This page records a search for the share of Pt replaced by Au that brings the Debye temperature of Pt (fcc) to 169 K (tolerance 4 K), using MACE-MPA-0 in MACE. Runs are possible at 0, 25, 50, 75 and 100 % and at no other settings.

At 0 % the result is 208 K. Since the starting setting was already an extreme one and the result was too high, I could only move in one direction. The next run, with 50 %, gives 187 K. By a straight line through the two latest results the target lies at about 93 %. At 100 %, the closest available, I get 134 K. A straight line through the last two runs reaches the target at about 67 %. The nearest setting available is 75 %, which gives 169 K. The target of 169 K is met within the tolerance, and the search stops.

For reference, I have collected all of these runs below in the order I ran them.

```
share replaced (%)  elastic Debye temperature (K)
0                                             208
50                                            187
100                                           134
75                                            169
```